We want to find the strain along [0001] under uniaxial stress at which Ga2AsP (P3m1) has a volume per atom of 21.033 Å³, give or take 0.020 Å³. To do so, we run calculations with LDA in VASP. Only the following settings can be computed: -0.8, 0, +0.8 and +1.6 %.

Starting at 0 %, the calculation returns 20.818 Å³. With the current result too low, physics offers a clear hint: stretching a crystal usually gives it more volume. Following that hint, the search moves to +0.8 %, which gives 20.930 Å³.

A linear estimate from the last two runs puts the target near +1.54 %. The nearest setting we can use is +1.6 %, and it yields 21.046 Å³. This result is within the tolerance, which brings the search to an end.